Finding a target volume per atom within crystals that contain gallium

Goal: a volume per atom of 24.3 Å³, with a tolerance of 0.8 Å³. Candidates: 10 crystals that contain gallium. Method: rev-vdW-DF2 in CP2K 2026.2, one crystal per run.

The mean atomic mass is already known for every candidate:

```
candidate,mean atomic mass (u)
Li2AlGaC2 (P-4m2),22.4
GaIn2BAs4 (I-4),76.2
GaInSb2 (P-4m2),107.0
Al4GaInAs6 (C222),61.8
TaGaCd2Bi4 (Pmm2),163.9
GaInSbAs (R3m),95.3
AlGaIn2As2P2 (Pm),67.3
GaRu (CsCl type),85.4
LaYGa4Rh6 (P6/mmm),93.7
LiGaTe2 (R3m),83.0
```

The choice rests on earlier results for crystals that contain gallium. There, the volume per atom is mostly larger where the mean atomic mass is higher.

First up: LiGaTe2. Result: 30.2 Å³.

Too high. A crystal with a lower mean atomic mass comes next: AlGaIn2As2P2, at 67.3 u. It gives 24.9 Å³.

At 24.9 Å³, AlGaIn2As2P2 is close enough to 24.3 Å³. This took two runs in all.